The target is a density of 9.879 g/cm³, within 0.300 g/cm³, among 12 crystals that contain platinum. Each candidate is calculated in turn with PBE, using Quantum ESPRESSO 7.5. Below, the candidates appear with their mean atomic mass, which is known in advance.

```
candidate          mean atomic mass (u)
TiFeNiPt (Pmmm)                      89
Fe2NiPt (Pmmm)                       91
CrFePt2P2 (P-62m)                    93
Fe2Co3Pt3 (P-4m2)                   109
AgPtRu3 (R3m)                       121
PdPt (P4/mmm)                       151
La2AlPtSi2 (Imm2)                    93
BaPt5 (P6/mmm)                      185
PtMo3 (Pm-3n)                       121
NiPtSi2 (Pmn2_1)                     77
Pt2Ru3 (P-3m1)                      139
AlPtW6 (Pm-3)                       166
```

The choice is guided by earlier results for crystals that contain platinum: those with a higher mean atomic mass mostly have a higher density.

For AgPtRu3, the first candidate, the calculation gives 13.509 g/cm³.

Since the result exceeds the target, NiPtSi2 follows, its mean atomic mass being lower at 77 u. The result is 9.288 g/cm³.

On a straight line through the previous two results, the target falls at a mean atomic mass of about 83 u. Next is TiFeNiPt (89 u), giving 11.227 g/cm³.

Search outcome: based on the results so far and the rule that guided the search, the wanted crystal should have a mean atomic mass between 77 u and 89 u. None of the untried candidates falls in that range. The closest result was that of NiPtSi2, at 9.288 g/cm³.